The question is at which pressure the lattice parameter c of SrRuO3 (I4/mcm) reaches 8.0940 Å, within 0.0030 Å. I answered it with BEEF-vdW calculations in VASP 6.6.1. The set of possible settings is fixed: 0, 1.5, 3 and 4.5 GPa.

The first run is at 0 GPa and gives 8.1177 Å. So far the value is too high. The next setting follows from the fact that pressure usually shortens the lattice parameters, which points to 3 GPa. Its result is 8.0746 Å. A straight line through the last two runs reaches the target at about 1.6 GPa. The nearest available setting is 1.5 GPa, which gives 8.0957 Å. That is within the tolerance, so the search stops here.